Our aim was to tune the biaxial strain in the (010) plane until the volume per atom of NbW3S8 (Imm2) came within 0.040 Å³ of 18.214 Å³. All runs were done in VASP 6.6.1 with rev-vdW-DF2. Our choice was restricted to the settings we could actually run, which were -3, -2, -1 and 0 %.

At −2 %, the result is 17.599 Å³. So far the value is too low. We know that stretching a crystal usually gives it more volume, so the next step was −1 %, which gave 17.893 Å³. Drawing a straight line through the last two results puts the target near +0.1 %, so we ran the closest available setting, 0 %, and got 18.198 Å³. We stopped here, since this result is within the tolerance. In total the search took three runs.